This page records a search among 14 crystals that contain sulfur for a band gap of 1.743 eV, with a tolerance of 0.100 eV. Each candidate is calculated in turn with TASK in GPAW. The geometries used here come from an earlier relaxation with PBEsol.

Below, each candidate is listed with its known mean atomic mass.

| candidate | structure | mean atomic mass (u) |
|---|---|---|
| MgZnCd2Se2S2 | P3m1 | 67 |
| CdHg2Te2S | Imm2 | 133 |
| GeSnSeS | R3m | 76 |
| NaInS2 | R-3m | 50 |
| VCu3S4 | P-43m | 46 |
| ZnCd2SeS2 | Imm2 | 72 |
| ZnS | P6_3mc | 49 |
| BaS2 | C2/c | 67 |
| In2Cu2Te3S | C2 | 96 |
| ZnS | wurtzite | 49 |
| ZnHgS2 | P3m1 | 83 |
| Be2GaCuS4 | I-42m | 35 |
| Zn4Te2SeS | Amm2 | 78 |
| RbLaS2 | R-3m | 72 |

Earlier results for crystals that contain sulfur show that those with a higher mean atomic mass mostly have a smaller band gap, which guides the choice.

1. The search begins with CdHg2Te2S, giving 0.481 eV.
2. This is below the target, so we move to a crystal with a lower mean atomic mass, namely In2Cu2Te3S (96 u), which gives 0.809 eV.
3. The value falls short of the target, which points to a lower mean atomic mass. The next candidate is Zn4Te2SeS, with 78 u, giving 2.255 eV.
4. From a straight line through the last two results, the mean atomic mass we want is about 84 u. The nearest remaining candidate is ZnHgS2 (83 u), giving 1.680 eV.

This crystal is the one sought, which ends the search after four runs.